This memo tracks a search through 16 crystals of space group I-4 for a band gap of 3.768 eV, within 0.200 eV. Each candidate is run separately with PBE0@PBE in GPAW 26.7.0. Before these calculations, the structures were relaxed with a different method, r2SCAN. Each candidate's mean atomic mass is known beforehand and is listed here.

```
candidate   mean atomic mass (u)
BaCaZrHfO6                 54.31
HfZn4SiO8                  42.58
InPS4                      45.67
BaWMoPbO8                  62.69
BaCaW2O8                   56.09
Ga2HgS4                    66.90
Li2HgI4                   103.15
SiGeSn2O8                  38.84
SrCaTaGaO6                 47.44
WMoPb2O8                   68.52
ZnAg2SnS4                  66.01
Ag2HgI4                   131.99
BaSrZrSnO6                 53.09
Cd5Te4Se                  115.14
BPS4                       28.34
SiGeO4                     27.45
```

For crystals of space group I-4, earlier results point to a trend: as the mean atomic mass goes up, the band gap mostly goes down. So a higher mean atomic mass suggests a smaller band gap, and we pick accordingly.

For the first candidate, SrCaTaGaO6, the band gap is 6.822 eV. That is too high, so we move to a crystal with a higher mean atomic mass: Li2HgI4, at 103.15 u. It gives 3.772 eV. That matches the target of 3.768 eV, and the search ends with this crystal.